# Locating the shear strain between [100] and [001] at which Cd8Se7S (Pm) attains a target band gap

The aim is to find the shear strain between [100] and [001] that brings the band gap of Cd8Se7S (Pm) to 0.771 eV with a tolerance of 0.005 eV. Calculations are carried out at the PBE level in SIESTA. Prior to these calculations, all structures were relaxed using PBEsol. The search is restricted to the discrete settings 0, +2.25, +4.5 and +6.75 %.

An initial run at 0 % yields 0.821 eV. The starting setting lay at the end of the available range and produced a value that was too high. Only settings on one side are thus admissible, and +4.5 %, tested next, gives 0.773 eV. Agreement with 0.771 eV is thus achieved within the tolerance, concluding the search after two runs.